The question here is which of 9 crystals that contain magnesium has an effective electron mass of 0.57 mₑ, within 0.01 mₑ. The effective electron mass is calculated for one candidate at a time with WC in ABINIT. All calculations start from structures relaxed earlier with PBEsol.

The table below lists the minimum direct gap of each candidate, taken from earlier calculations.

| candidate | structure | minimum direct gap (eV) |
|---|---|---|
| MgSiN2 | I-42d | 3.609 |
| Mg3AsH3 | Pm-3m | 2.204 |
| Mg3SbH3 | Pm-3m | 1.608 |
| Mg3H3N | Pm-3m | 3.546 |
| RbLiMgF4 | P4/mmm | 5.688 |
| Mg3PH3 | Pm-3m | 2.512 |
| K2MgH4 | I4/mmm | 3.771 |
| Mg2HfSnO6 | P4/mmm | 1.260 |
| Mg2Cd2Te3Se | Fmm2 | 1.321 |

Within crystals that contain magnesium, earlier results show that the effective electron mass is mostly larger where the minimum direct gap is larger. This tendency guides the selection. With K2MgH4 as the first candidate, the result is 0.45 mₑ. Too low a result points to a larger minimum direct gap, and RbLiMgF4, at 5.688 eV, is calculated next, yielding 0.57 mₑ. Since the result is close enough to the target of 0.57 mₑ, this is the crystal sought, found after two runs.